We look for a substitution energy of −3.2 eV, within 0.3 eV, among 12 point defects in crystals that contain nitrogen. Each candidate gets its own MACE-MPA-0 calculation in MACE 0.3.16.

The table lists the change in volume per atom of each candidate from earlier calculations.

```
candidate  crystal structure                                                             defect  change in volume (%)
In2AsN                   R3m  O-doped, −2% biaxial strain in the (0001) plane, cell of 28 atoms                   0.2
Sc3AlN4                Pm-3m                                         Si-doped, cell of 32 atoms                   3.9
FeAg3C6N6              P-31m                                          P-doped, cell of 32 atoms                   2.7
Sc5InN6                 Cmmm                                          C-doped, cell of 24 atoms                   1.2
YScAl4N6                  Cm                                          C-doped, cell of 36 atoms                   0.7
Ga3AlN4                   Pm                                         Mn-doped, cell of 32 atoms                   1.4
Sr2NCl                  R-3m                                          O-doped, cell of 28 atoms                  −0.3
Zr6CN5                  P2/m                                          O-doped, cell of 24 atoms                   0.3
Ge3N4                  Fd-3m                                         Sb-doped, cell of 28 atoms                   3.7
AlBN2                  P-4m2  Ge-doped, −1% biaxial strain in the (001) plane, cell of 32 atoms                   0.1
HfTi3N2                 Amm2                                          O-doped, cell of 24 atoms                   0.3
Hf5C3N2                 R-3m                                          O-doped, cell of 30 atoms                  −0.4
```

For point defects in crystals that contain nitrogen, change in volume per atom and substitution energy mostly rise together in earlier results. A larger change in volume per atom thus points to a higher substitution energy. This rule is limited to point defects in crystals that contain nitrogen.

1. We start with C-doped YScAl4N6, which gives 3.4 eV.
2. Too high. Next comes O-doped Hf5C3N2, whose change in volume per atom is smaller at −0.4 %. Its result is −3.4 eV.

The result matches the target within the tolerance. The search ends with this crystal after two runs.